Which biaxial strain in the (110) plane gives ZrTi3O8 (P-4m2) a mean nearest-neighbour distance of 1.9641 Å, within 0.0008 Å? We find out by calculation with r2SCAN in GPAW. Runs are available only at -3.6, -2.4, -1.2 and 0 %.

We begin at 0 %. The result is 1.9685 Å. At this point the value is too high. A known fact helps here: stretching a crystal usually moves its atoms apart. It points the search toward −2.4 %. The value for −2.4 % is 1.9593 Å. Draw a straight line through the last two results. It meets the target near −1.1 %. We run the nearest setting, −1.2 %, and get 1.9645 Å. That result is close enough to the target of 1.9641 Å. The search stops here.